## Screening crystals that contain ruthenium for a target density of states near the Fermi level

The question here is which of 11 crystals that contain ruthenium has a density of states near the Fermi level of 0.557 states/eV per atom, to within 0.060 states/eV per atom. I calculated the density of states near the Fermi level of the candidates one after another with optB88-vdW, using SIESTA. The structures used here had been relaxed with PBE in advance. The table below gives the known mean atomic mass of every candidate.

| candidate | mean atomic mass (u) |
|---|---|
| Sr2ZrRuO6 (I4/m) | 46 |
| FeRu (Cmmm) | 78 |
| Zr2Ni2IrRuSi4 (C222) | 71 |
| NiRu (Cmmm) | 80 |
| Zr2Ni2PtRuSi4 (C222) | 71 |
| Ba2TaRuO6 (Fm-3m) | 65 |
| CoRu (Cmmm) | 80 |
| Ba2ZrRuO6 (Fm-3m) | 56 |
| AlInCoRu (P4mm) | 75 |
| MnRu (Cmmm) | 78 |
| AlCdCoRu (P4mm) | 75 |

Among crystals that contain ruthenium, a higher mean atomic mass has in earlier calculations mostly gone together with a higher density of states near the Fermi level, and I relied on this to choose the next candidate.

The first candidate was Ba2ZrRuO6, for which I obtained a density of states near the Fermi level of 0.277 states/eV per atom.

That is too low. Moving to a higher mean atomic mass, I calculated Ba2TaRuO6, whose mean atomic mass is 65 u, and found 0.372 states/eV per atom.

With the result too low, I selected Zr2Ni2IrRuSi4, which has a higher mean atomic mass of 71 u. It yielded 0.520 states/eV per atom.

With this result inside the tolerance, I identified this crystal as the one sought.